The minimum optical phonon frequency of LiSiBO4 (I-4) is to be brought to 257 cm⁻¹, within 1 cm⁻¹, by choosing the biaxial strain in the (001) plane. PBEsol calculations in VASP are used. Runs can be made at -0.8, 0, +0.8 and +1.6 % only.

A first calculation at −0.8 % yields 262 cm⁻¹. A result that is too high at an extreme setting leaves settings on one side only. The search therefore continued with +0.8 %. This run gave 257 cm⁻¹. This is within the tolerance, and the search ended.